At which pressure does the density of Ba2TiSnO6 (P4/mmm) come to 6.8 g/cm³, within 0.1 g/cm³? Calculations with rigid-ion Morse in LAMMPS 22 Jul 2025 give the answer. Keep in mind that runs exist for 0, 4, 8 and 16 GPa only.

At 0 GPa, the first run gives 6.6 g/cm³.

We know that pressure raises the density. With the value too low, the next run uses 4 GPa and gives 6.8 g/cm³. This is within the tolerance, so the search stops here.